We want to know the shear strain between [001] and [010] at which Al3GaSbAs3 (Cm) has a minimum direct gap of 1.092 eV, to within 0.002 eV. The runs below were done with PBE+D3(BJ) in CP2K 2026.2. The crystal structures were relaxed beforehand with a different method, LDA. Keep in mind that runs exist for 0, +1.5, +3 and +4.5 % only.

We start at +4.5 %, which gives 1.015 eV. The first run was made at an extreme setting, and the result was below the target. Only one side of the range is left to try. With +3 % the value is 1.063 eV. Drawing a straight line through the last two results, we expect the target at about +2.1 %. The run at +1.5 %, the nearest setting we can use, gives 1.087 eV. We are closer but not yet there, so the next run goes further, to 0 %, and gives 1.096 eV. The search ends without a match. Between 0 % and +1.5 % the result crosses 1.092 eV, yet both miss the tolerance. 0 % comes closest, giving 1.096 eV. By linear interpolation, the target would be reached near +0.7 %.